## The minimum direct gap of crystals of space group P3m1 that contain bromine: a screening

This search goes through 8 crystals of space group P3m1 that contain bromine to find a minimum direct gap of 3.87 eV, within 0.07 eV. We calculate the minimum direct gap with rev-vdW-DF2 in VASP for one crystal at a time.

Earlier calculations provide the following values of the volume per atom for the candidates.

| candidate | volume per atom (Å³) |
|---|---|
| SrIBr | 40.602 |
| GeIBr | 32.390 |
| BaIBr | 45.622 |
| CdIBr | 32.610 |
| PbIBr | 38.718 |
| SnIBr | 37.238 |
| CdPb2Br6 | 32.977 |
| Ca3SnBr8 | 32.687 |

To choose among the candidates, the search uses what earlier results show for crystals of space group P3m1 that contain bromine, namely that a larger volume per atom mostly comes with a larger minimum direct gap.

1. The first candidate, SnIBr, gives 1.84 eV.
2. This is too low, so the next candidate has a larger volume per atom: SrIBr, with 40.602 Å³. It gives 3.87 eV.

This crystal is therefore the one the search looks for.